The question is at which biaxial strain in the (001) plane the volume per atom of MgO (rock salt) reaches 9.85 Å³, within 0.03 Å³. I answered it with CHGNet 0.3.0 calculations in the chgnet package. The setup allows runs at 0, +1, +2 and +3 % and at no other settings.

The first setting is 0 %. The result is 9.64 Å³. The value so far is too low. Since stretching a crystal usually gives it more volume, the next run was +2 %, which gave 9.90 Å³.

The target lies between the results at 0 % and +2 %, so the next run is at +1 %, between them. It gives 9.76 Å³. No setting reaches the target of 9.85 Å³ within the tolerance. The target lies between the results for +1 % and +2 %, which are neighbouring settings, but neither result is close enough. The closest is +2 %, at 9.90 Å³. A straight line between the two results reaches 9.85 Å³ at about +1.6 %.